The aim is to find which of 14 crystals of four elements has a formation energy of −0.869 eV/atom, within 0.100 eV/atom, calculating one candidate at a time with PBE in CP2K.

Earlier calculations already provide mean nearest-neighbour distance for all candidates, summarised in this table.

```
candidate    structure  mean nearest-neighbour distance (Å)
LuYTa2O8            P2                                 1.97
SrTaNO2         I4/mcm                                 2.16
La2AlPtSi2        Imm2                                 2.71
Li2AlInSe4         I-4                                 2.49
ZrGePbO6            P2                                 1.86
CaZrSeO2        P4/mmm                                 2.38
KLiTa2O6          Cmmm                                 2.14
TiNbSiC            R3m                                 2.29
In4SbAsP2           C2                                 2.65
CoPtRu2Si8         R3m                                 2.40
In3Ag2AuSn2         Pm                                 2.84
AlCdNiCu         F-43m                                 2.66
Hf2SiGeS2        P-4m2                                 2.63
La2GaInO6          R-3                                 2.11
```

In earlier results for crystals of four elements, mean nearest-neighbour distance and formation energy mostly rise together: a larger mean nearest-neighbour distance goes with a higher formation energy. This guides the choice.

The first candidate is Hf2SiGeS2, with a formation energy of −1.156 eV/atom.

Too low. Next is La2AlPtSi2, whose mean nearest-neighbour distance of 2.71 Å is larger, with a result of −0.880 eV/atom.

This crystal is the one that was looked for, and the search ends here.